The question is which of 10 crystals that contain indium has a band gap of 0.954 eV, to within 0.060 eV. To answer it, we calculate the band gap candidate by candidate, using HSE03 in VASP 6.6.1. A different method, PBE, was used earlier to relax the crystal structures. We already have the mean atomic mass for all candidates, as listed here:

```
candidate     structure  mean atomic mass (u)
In2SeS2              C2                    75
AlGaIn2N4            Pm                    48
In3AsP2           I-4m2                    80
AlIn2Sb2As         P3m1                    96
In2CuAgS4           I-4                    66
YInN2            P4/nmm                    58
AlIn2As3          I-4m2                    80
AlInCu2O4         P-3m1                    42
InN         zinc blende                    64
ScIn3O6              R3                    49
```

Here is a helpful pattern from earlier results: among crystals that contain indium, the band gap mostly falls as the mean atomic mass rises. So we let the mean atomic mass guide our choice. Our first candidate, YInN2, gives 1.501 eV. We are above the target, which points to a higher mean atomic mass. The next candidate is In2CuAgS4, with a mean atomic mass of 66 u, and it gives 0.964 eV. We have found our crystal, so the search is finished.